Which share of P replaced by Sb gives LaP (rock salt) a volume per atom of 29.92 Å³, to within 0.40 Å³? This is determined by calculations with PBE in SIESTA. No settings other than 0, 25, 50, 75 and 100 % can be run.

Starting at 0 % gives 27.89 Å³. Too low at the extreme setting, so the next run moves inward. At 25 % the result is 29.80 Å³. This is within the tolerance, and the search ends after two runs.